There are 13 crystals that contain aluminium to choose from. We want one whose Debye temperature is 403 K, within 10 K, and we calculate one candidate at a time with PBEsol in the unnamed plane-wave code.

Before we begin, it helps to see what is known. Earlier calculations give the following mean nearest-neighbour distances for the candidates.

| candidate | structure | mean nearest-neighbour distance (Å) |
|---|---|---|
| AlInP2 | I-42d | 2.412 |
| TiAlNiIr | P4mm | 2.550 |
| AlP | wurtzite | 2.366 |
| Al6SbAsP4 | Cm | 2.396 |
| Al2CuAuS4 | I-4 | 2.293 |
| Sc2AlN3 | P4/mmm | 2.121 |
| KNaAlGaTe4 | I222 | 2.842 |
| Ta2AlRu3 | P4/mmm | 2.665 |
| ThAl | Cmcm | 2.881 |
| YAlIn2O6 | R3 | 2.004 |
| AlGa2Co2 | P-3m1 | 2.399 |
| Ta2Al3Cu | R-3m | 2.602 |
| Al6Sb2AsP3 | P3m1 | 2.432 |

Earlier results for crystals that contain aluminium show that those with a larger mean nearest-neighbour distance mostly have a lower Debye temperature. We use this to guide the choice. The search opens with KNaAlGaTe4, whose Debye temperature turns out to be 179 K. The value is below the target. We therefore choose Ta2Al3Cu, which has a smaller mean nearest-neighbour distance of 2.602 Å, and obtain 493 K. A straight line through the last two results puts the target at a mean nearest-neighbour distance of about 2.671 Å. Of the crystals left, Ta2AlRu3 comes nearest, with 2.665 Å. It gives 358 K. No crystal turned up this time. Taken together, the results and the search rule point to a mean nearest-neighbour distance between 2.602 Å and 2.665 Å. Yet every candidate still untried lies outside that interval. So the search closes here, and the best result remains that of Ta2AlRu3, with 358 K.